The candidates are 10 films with (001) faces that contain sulfur, and the target is a work function of 4.480 eV, within 0.100 eV. Calculations with PBEsol in VASP 6.6.1 treat them one at a time. Earlier calculations provide the mean nearest-neighbour distance of all candidates, as summarized below.

| candidate | crystal structure | film | mean nearest-neighbour distance (Å) |
|---|---|---|---|
| EuS(001) | – | 9 Å, Eu at the surface | 2.823 |
| ScIn2S3(001) | – | 8 Å, In at the surface | 2.613 |
| LaYS2(001) | – | 11 Å, La at the surface | 2.739 |
| CuAsS(001) | Pnma | 5.4 Å | 2.156 |
| SmS(001) | rock salt | 5.7 Å | 2.816 |
| V4GaS8(001) | F-43m | 9.5 Å | 2.255 |
| Zr4SN4O(001) | – | 8 Å, S at the surface | 2.117 |
| RuSbS(001) | P2_1/c | 8.6 Å | 2.356 |
| VS(001) | Pnma | 8.6 Å | 2.264 |
| Ba2EuS3(001) | – | 9 Å, Ba at the surface | 2.838 |

Within films with (001) faces that contain sulfur, those with a larger mean nearest-neighbour distance have mostly shown a smaller work function in earlier results, and the selection follows this rule.

For Zr4SN4O(001), the first candidate, the result is 4.709 eV. The next candidate, CuAsS(001), has a larger mean nearest-neighbour distance of 2.156 Å, chosen because the last result was too high. Its result is 4.730 eV. The step to CuAsS(001) led away from the target, against the rule of thumb, so the mean nearest-neighbour distance cannot be the whole story. The search carries on. A value that is too high calls for a larger mean nearest-neighbour distance, so V4GaS8(001), whose mean nearest-neighbour distance is 2.255 Å, is calculated next, giving 5.134 eV. V4GaS8(001) does not follow the rule of thumb, since its result lies further from the target. Factors besides the mean nearest-neighbour distance play a part, and the search continues. With the result above the target, the search moves to a larger mean nearest-neighbour distance and takes RuSbS(001) (2.356 Å), which gives 4.662 eV. The value is too high, which points to a larger mean nearest-neighbour distance. The next candidate, ScIn2S3(001) at 2.613 Å, gives 4.489 eV. The search therefore ends here, with this crystal as the one sought.